The task was to find the biaxial strain in the (0001) plane at which the c-axis lattice thermal conductivity at 300 K of MgZnSe2 (P3m1) reached 14.98 W/(m K), within 0.20 W/(m K). This was answered with calculations using PET-MAD-S 1.6+D3(BJ) in UPET 0.3.1. Only the settings -1, 0, +1 and +2 % were accessible to the calculations.

At +2 %, the first calculation gave 11.88 W/(m K). The first result, obtained at the end of the available range, was too low. Only one direction was left to search, and +1 % was tried next. It gave 13.23 W/(m K). From the last two runs, a linear estimate placed the target near -0.3 %. We used the closest available setting, 0 %, and obtained 14.18 W/(m K). A linear estimate from the last two runs put the target at about -0.8 %, so we ran at -1 %, the closest setting available. It gave 14.89 W/(m K). This was close enough to the target, and we stopped the search at that point.